### Picking a crystal by its minimum direct gap from crystals that contain zinc

Which of 8 crystals that contain zinc has a minimum direct gap of 2.65 eV, within 0.08 eV? We calculate the minimum direct gap for one candidate at a time, with PBE0 in PySCF. The structures themselves were relaxed with PBE, not with the method used for the values. The mean atomic mass of every candidate is already known:

```
candidate    structure  mean atomic mass (u)
ZnS           wurtzite                 48.72
ZnTe       zinc blende                 96.49
ZnCd2SeS2         P3m1                 72.22
ZnHgSe2           P3m1                105.98
ZnHgSe2         P6_3mc                105.98
ZnCdSeS           P3m1                 72.21
Zn2SeS            P3m1                 60.45
ZnHgS2          P6_3mc                 82.52
```

We can use a trend from earlier results: in crystals that contain zinc, a higher mean atomic mass usually comes with a smaller minimum direct gap.

First comes ZnHgS2: 1.83 eV.

That is too low, so the next crystal should have a lower mean atomic mass: ZnCdSeS, with 72.21 u. It gives 2.05 eV.

Too low. We pick a crystal with a lower mean atomic mass, Zn2SeS (60.45 u), and get 2.98 eV.

The search ends here without a match. From the results so far and the search rule, the crystal we want should have a mean atomic mass between 60.45 u and 72.21 u, but none of the untried candidates falls in that range. The closest result was that of Zn2SeS, at 2.98 eV.